Which of these 12 films that contain nitrogen has an ionisation energy of 6.4 eV, to within 0.1 eV? We work through them one at a time with r2SCAN in VASP. From earlier calculations we already know the mean nearest-neighbour distance of every candidate. Here they are:

```
candidate       crystal structure    film  mean nearest-neighbour distance (Å)
Al2AsN(010)                    Cm   7.1 Å                               1.9834
In3AsPN(11-20)               P3m1   6.0 Å                               2.3451
NaCNO(11-20)                  R3m   8.6 Å                               1.4872
Al4PN3(11-20)                P3m1   8.2 Å                               1.9005
GaInAsN(11-20)               P3m1   3.7 Å                               2.0306
KCSN(010)                    Pbcm  13.1 Å                               1.7141
Hf2N2O(101)                I4/mmm  11.2 Å                               2.0004
ScGaN2(11-20)                P3m1  10.1 Å                               1.9513
KNO3(11-20)                   R3m   5.5 Å                               1.5520
Sc2AlN3(001)               I4/mmm   6.5 Å                               2.0468
ScN(110)              zinc blende   6.8 Å                               2.0415
B3P2N(100)                   Imm2   7.5 Å                               1.6657
```

Earlier results tell us that for films that contain nitrogen, the ionisation energy is mostly lower when the mean nearest-neighbour distance is larger. That guides the choice here.

We begin with KCSN(010) and obtain 6.2 eV. The result is below the target. We move to a smaller mean nearest-neighbour distance and pick B3P2N(100) (1.6657 Å), which gives 5.8 eV. The result for B3P2N(100) moved away from the target, against the rule of thumb, so the mean nearest-neighbour distance is not all that counts. We carry on with the search. To bring the value up we choose a smaller mean nearest-neighbour distance: KNO3(11-20) has 1.5520 Å and gives 6.4 eV. That is close enough to 6.4 eV, and this crystal is the one we were after.